Target for La2Ti2O7 (Fd-3m): a density of 5.617 g/cm³, within 0.007 g/cm³. I vary the strain along [110] under uniaxial stress and calculate each setting with PBE in VASP. My calculations are restricted to -3, -1.5, 0, +1.5 and +3 %, so the answer has to come from those runs.

I start at +3 %, which gives 5.527 g/cm³. The last result is too low, and stretching a crystal usually lowers its density. I therefore chose +1.5 % as the next setting. Result: 5.564 g/cm³. Taking the last two points as a straight line puts the target at roughly -0.6 %, so I go to 0 %, the nearest setting. It gives 5.600 g/cm³. The step went the right way but fell short. At -1.5 %, further on, I get 5.637 g/cm³. I end the search without a match. 5.617 g/cm³ lies between the results for -1.5 % and 0 %, which are neighbours, yet both miss by more than the tolerance. 0 % comes nearest with 5.600 g/cm³. Interpolating linearly between them, I would expect 5.617 g/cm³ at about -0.7 %.